**Minimum direct gap of AlGa2InSe4 (P3m1) as a function of biaxial strain in the (0001) plane**

Which biaxial strain in the (0001) plane gives AlGa2InSe4 (P3m1) a minimum direct gap of 0.438 eV, to within 0.040 eV? Calculations with PBE+D4 in CP2K 2026.2 are used to find out. The geometries used here come from an earlier relaxation with PBE+D3(BJ). Consider only -2, -1, 0, +1 and +2 %, since runs at any other setting are not possible here.

We begin at 0 % and obtain 0.843 eV. The first value lies above the target. A second run at -2 % is needed to find the direction, and it yields 1.282 eV. A straight line through the last two runs reaches the target at about +1.8 %. The nearest available setting is +2 %, which gives 0.427 eV. Since this agrees with the target 0.438 eV within the tolerance, the search stops here.